The search described below seeks the strain along [010] under uniaxial stress at which CdPb5Te6 (C2/m) has a mean nearest-neighbour distance of 3.178 Å, within 0.002 Å, with every run done with PET-MAD-S 1.6 in UPET. Runs are available at 0, +1.5, +3 and +4.5 % and at no other settings, which means the setting in question can only be one of these.

At 0 %, the first value obtained is 3.195 Å. The first run sat at one end of the available settings, and its value came out too high. That left settings on one side only, so the search moved to +1.5 %, which gave 3.190 Å.

From a straight line through the last two runs, the target should be reached at about +5.1 %. The next run is therefore made at +4.5 %, the nearest setting available, and gives 3.163 Å. Drawing a straight line through the two most recent points puts the target at roughly +2.8 %, and the run at +3 %, the nearest available setting, yields 3.177 Å. This satisfies the tolerance, and the search is complete.